The aim of this series is to determine at which strain along [11-20] under uniaxial stress the density of W2SeS3 (P3m1) reaches 8.350 g/cm³, within 0.008 g/cm³. Calculations with PBE+D3(BJ) in the unnamed plane-wave code are used to answer this. Calculations can be carried out only at the following settings: 0, +1, +2 and +3 %.

The initial run was made at +3 % and produced 8.190 g/cm³. It is established that stretching a crystal usually lowers its density. Given that the value so far is too low, the next setting to examine is +1 %, and its result is 8.293 g/cm³. A straight line through the last two runs reaches the target at about -0.1 %. The nearest available setting is 0 %, which gave 8.348 g/cm³. The search is therefore complete: 0 % gives 8.348 g/cm³, which meets the target.

The following table records each of these runs in the sequence in which it was performed.

```
strain (%)  density (g/cm³)
3                     8.190
1                     8.293
0                     8.348
```